# A screen of crystals of space group P3m1 that contain sulfur for a target basal-plane lattice thermal conductivity at 300 K

This entry searches 10 crystals of space group P3m1 that contain sulfur for a basal-plane lattice thermal conductivity at 300 K of 3.2 W/(m K). A deviation of 0.5 W/(m K) is accepted. Each candidate is calculated in turn with PET-MAD-S 1.6 in UPET.

Earlier calculations give the Debye temperature of each candidate. The table lists these values.

\begin{tabular}{lr}
\hline
candidate & elastic Debye temperature (K) \\
\hline
BeHgS2 & 277.96 \\
CdHgS2 & 170.77 \\
Cd6SeS5 & 197.96 \\
Cd4Te2SeS & 175.23 \\
Zn4Te2SeS & 261.06 \\
ZnHgS2 & 216.03 \\
ZnBeS2 & 471.73 \\
Zn3Cd3Se2S4 & 245.29 \\
Zn3Hg3Se2S4 & 207.14 \\
Mg3Zn3Se2S4 & 313.17 \\
\hline
\end{tabular}

The choice of candidate follows a rule for crystals of space group P3m1 that contain sulfur. In earlier results, a higher Debye temperature mostly came with a higher basal-plane lattice thermal conductivity at 300 K.

First, Zn4Te2SeS is calculated. It gives 10.0 W/(m K).

This is above the target. The next candidate should have a lower Debye temperature. The choice is Cd6SeS5 (197.96 K), which gives 5.8 W/(m K).

The value is too high. The search moves to a lower Debye temperature. For CdHgS2, with 170.77 K, the result is 1.7 W/(m K).

The linear estimate from the last two results is a Debye temperature of roughly 180.72 K. Cd4Te2SeS, with 175.23 K, is the closest of those left, and its result is 3.3 W/(m K).

This result meets the target of 3.2 W/(m K). The search ends with this crystal.